### Band gap of RbIn2AgBr8 (P-1) as a function of pressure

The pressure is varied until the band gap of RbIn2AgBr8 (P-1) equals 2.00 eV to within 0.01 eV. Each run is a calculation with HSE06@PBE in GPAW. The geometries were taken from an earlier relaxation carried out with r2SCAN. The set of admissible settings is restricted to 0, 1, 2 and 4 GPa.

Starting at 2 GPa, the value obtained is 2.05 eV. The target has been exceeded. A second point is needed to determine the direction, so a run at 0 GPa follows, giving 1.96 eV. A linear estimate based on the last two results places the target near 0.9 GPa. The run is made at the closest available setting, 1 GPa, and yields 2.00 eV. With 2.00 eV at 1 GPa, the target is reached, and no further runs are required.

The table below lists each of the runs described above in the sequence in which they were carried out.

```
pressure (GPa)  band gap (eV)
2                        2.05
0                        1.96
1                        2.00
```